We sought the biaxial strain in the (001) plane at which the volume per atom of Ni2Si (Pnma) reaches 10.603 Å³, within 0.040 Å³, using PET-MAD-S 1.6 calculations in UPET 0.3.1. Only the settings -3, -1.5, 0, +1.5 and +3 % are accessible in the present set of runs.

We started at -1.5 %, which gives 10.418 Å³.

At this stage the result was too low. It is known that stretching a crystal usually gives it more volume, so 0 % was chosen next, giving 10.600 Å³.

No further settings were tried, as this value falls within the tolerance. The search thus required two runs.